### Searching crystals of the ReO3 type for a given volume per atom

One of 12 crystals of the ReO3 type is to be found whose volume per atom is 25.33 Å³, to within 1.00 Å³. PBE calculations in VASP treat one candidate at a time.

The mean atomic mass of each candidate is already known:

| candidate | mean atomic mass (u) |
|---|---|
| AuI3 | 144.42 |
| GaAs3 | 73.62 |
| CdTe3 | 123.80 |
| LiS3 | 25.78 |
| SbS3 | 54.48 |
| NiBr3 | 74.60 |
| B3As | 26.84 |
| BiTe3 | 147.94 |
| HfSi3 | 65.69 |
| Al3Cl | 29.10 |
| AsSe3 | 77.96 |
| MoP3 | 47.22 |

The choice uses a trend from earlier results for crystals of the ReO3 type: where the mean atomic mass is higher, the volume per atom is mostly larger. The search starts with HfSi3, which gives 33.31 Å³. The result is above the target. A lower mean atomic mass is needed, so B3As (26.84 u) comes next and gives 18.20 Å³. Drawing a straight line through the last two results gives a mean atomic mass of about 45.17 u. The closest remaining crystal is MoP3, at 47.22 u, with 25.91 Å³. With this result the target 25.33 Å³ is met, and this crystal is the answer.